Searching among crystals of space group Cm for a target shear modulus

Here the question was which of 11 crystals of space group Cm reaches a shear modulus of 22.9 GPa, to within 2.0 GPa. The candidates were done one after another with PET-MAD-S 1.6+D3(BJ) in UPET 0.3.1.

Previous calculations provide the mean nearest-neighbour distance of all candidates, as follows:

| candidate | mean nearest-neighbour distance (Å) |
|---|---|
| Bi3SbTe3Se2S | 2.8842 |
| TiPt2Se4S2 | 2.4384 |
| Sb4Te2Se3S | 2.7912 |
| AlGa4Sb3AsP | 2.4934 |
| Tl2Pt4Bi3I3 | 2.7478 |
| Ca2Mg4Bi3P | 2.8245 |
| GaB5PN5 | 1.5173 |
| MgZnCd4Te6 | 2.7469 |
| Mo4TeSe4S3 | 2.4719 |
| Al2GaIn3N6 | 1.9707 |
| AlGaIn2Sb4 | 2.6895 |

Earlier results for crystals of space group Cm show that those with a larger mean nearest-neighbour distance mostly have a lower shear modulus. That gives a sensible way to choose which candidate to try.

For the first run I took Sb4Te2Se3S, and the result is 17.6 GPa. Since the value falls short, the next candidate is AlGaIn2Sb4, whose mean nearest-neighbour distance of 2.6895 Å is smaller. The result is 23.7 GPa. That is close enough to 22.9 GPa, so the search stops with this crystal.